### Matching a set entropy at 298 K for LaC2 (I4/mmm) by varying the pressure

The aim is to find the pressure at which the entropy at 298 K of LaC2 (I4/mmm) reaches 24.2 J/(K·mol of atoms), to within 0.1 J/(K·mol of atoms). This is determined from calculations with PET-OMAD-S in UPET 0.3.1. Runs can be carried out at 0, 2.5, 5, 7.5 and 10 GPa, and nowhere in between.

A first run at 0 GPa yields 25.5 J/(K·mol of atoms). With the first result too high at an end of the range, only one side of the settings was left to try. Setting 5 GPa came next and yielded 24.2 J/(K·mol of atoms). As this is within the tolerance around the target, the search ends.